The question is at which biaxial strain in the (100) plane the volume per atom of WMoSn2S8 (Pmm2) equals 20.249 Å³, to within 0.070 Å³. It is answered by rVV10 calculations carried out in the unnamed code. Runs are available only at the following settings: -4.5, -3, -1.5 and 0 %.

Starting at 0 %, the result is 21.697 Å³.

As stretching a crystal usually gives it more volume, a value that is too high indicates on which side to continue. The next run uses -1.5 % and yields 21.183 Å³.

A straight line through the two most recent results crosses the target at approximately -4.2 %. Calculated at -4.5 %: 20.200 Å³.

This meets the target: at -4.5 % the value is 20.200 Å³. The search used three runs.